The formation energy of 9 crystals that contain tantalum is calculated one by one with PBEsol in Quantum ESPRESSO until one comes to -2.5534 eV/atom within 0.0900 eV/atom. The following values of mean nearest-neighbour distance come from earlier calculations on the candidates.

| candidate | structure | mean nearest-neighbour distance (Å) |
|---|---|---|
| K3TaSb2O9 | Cmmm | 2.15 |
| Ta3VS10 | Amm2 | 2.23 |
| TaAsS4 | Cmmm | 2.43 |
| TaCr4C5 | R-3m | 2.03 |
| TaNb3O8 | C2/m | 2.01 |
| Ta2N | P-31m | 2.14 |
| TaVO5 | P2/m | 1.82 |
| Ta3NbRu4 | Pmmm | 2.70 |
| K3Ta2NbB2O12 | Amm2 | 1.84 |

Earlier results for crystals that contain tantalum show that those with a larger mean nearest-neighbour distance mostly have a higher formation energy. This trend guides the choice of candidates, and it applies only to crystals that contain tantalum. A first calculation for TaCr4C5 yields -0.0185 eV/atom. The result exceeds the target. Next is TaVO5, whose mean nearest-neighbour distance is smaller at 1.82 Å, and it gives -2.5288 eV/atom. This crystal is the one that was looked for. No further candidates are checked.